Which of 9 crystals that contain fluorine has a band gap of 6.15 eV, within 0.10 eV? We calculate the band gap for one candidate at a time, with HSE06@PBE in GPAW. The geometries are those relaxed with PBE+D3(BJ), not with the method used for the values.

We already know the mean atomic mass for each candidate:

```
candidate  structure  mean atomic mass (u)
ZrPbS2F2        P4mm                    67
CaGeF4        P4/nmm                    31
AsP3H16F4         Cm                    11
Li2AuF5         Cmcm                    38
Br2Cl3F3          Cm                    40
MgF2            R-3m                    21
HfCl2F2         Cmmm                    57
CaCdF4        P4/nmm                    38
ZnSnF6            Pm                    37
```

For crystals that contain fluorine, earlier results link the two properties: when the mean atomic mass is higher, the band gap is mostly smaller. We choose candidates with this in mind. The search begins with CaCdF4, at a band gap of 4.14 eV. We need a higher value, so we move to a lower mean atomic mass. AsP3H16F4 has 11 u and gives 6.15 eV. This is within the tolerance of the target, and the search stops after two runs.